Among 10 crystals of three elements, we look for a maximum zone-centre phonon frequency without LO shift of 280 cm⁻¹ with a tolerance of 30 cm⁻¹. The maximum zone-centre phonon frequency without LO shift of each candidate is calculated with r2SCAN in VASP, one at a time. The following table gives the volume per atom of the candidates, taken from earlier calculations.

```
candidate,structure,volume per atom (Å³)
GaIn2As3,I-4m2,26.514
WSiGe,P3_212,14.192
Lu3TlC,Pm-3m,21.583
AgHF2,R-3m,13.888
IrMoSi,half-Heusler,16.515
Mg3AsP,Pmm2,22.758
B2PN,R3m,8.798
Ga4BiP3,P-43m,22.759
LuNi2Si2,I4/mmm,14.287
LaAuPb,P6_3mc,27.342
```

Earlier results for crystals of three elements show that those with a larger volume per atom mostly have a lower maximum zone-centre phonon frequency without LO shift. This rule guides the choice of the next candidate.

Candidate 1 is WSiGe, with a calculated maximum zone-centre phonon frequency without LO shift of 361 cm⁻¹.

The result is above the target. The next choice is a crystal with a larger volume per atom: IrMoSi, at 16.515 Å³. It gives 291 cm⁻¹.

The value is within the tolerance. This crystal is therefore the one sought, and the search ends after two runs.